How the volume per atom of In4AsN3 (Amm2) depends on biaxial strain in the (010) plane: status of the search

The question for In4AsN3 (Amm2) is at which biaxial strain in the (010) plane its volume per atom reaches 17.93 Å³, within 0.04 Å³. I am answering it with PET-OMAD-S calculations in UPET 0.3.1. My runs are restricted to -2, -1, 0, +1 and +2 %.

At +1 % I get 18.51 Å³. The value so far was too high. Since stretching a crystal usually gives it more volume, I moved to 0 %, on the side this points to, and obtained 18.31 Å³.

A straight line through the last two runs reaches the target at about -1.9 %. The nearest available setting is -2 %, which gives 17.91 Å³. Since this is within the tolerance, no further runs were needed.

Below is the full list of my runs up to this point, given in the order I ran them.

| strain (%) | volume per atom (Å³) |
|---|---|
| 1 | 18.51 |
| 0 | 18.31 |
| -2 | 17.91 |